NiBi2 (C2/m): adjusting biaxial strain in the (001) plane to reach a wanted volume per atom

The aim here is a volume per atom of 23.946 Å³ for NiBi2 (C2/m), accurate to 0.020 Å³, and the setting to vary is the biaxial strain in the (001) plane. All runs use SevenNet-0 in SevenNet 0.13.0. The calculations are limited to a fixed set of settings, namely -2.4, -1.6, -0.8 and 0 %, and no values in between are available.

A first run at -2.4 % yields 23.474 Å³.

The value so far is too low. Since stretching a crystal usually gives it more volume, the next setting should lie on the side this indicates, and so we take -0.8 %, which gives 23.776 Å³.

If we draw a straight line through the last two points, it meets the target near +0.10 %. We take 0 %, the closest setting we have, and obtain 23.943 Å³.

The result is close enough to the target of 23.946 Å³, and no further runs are needed.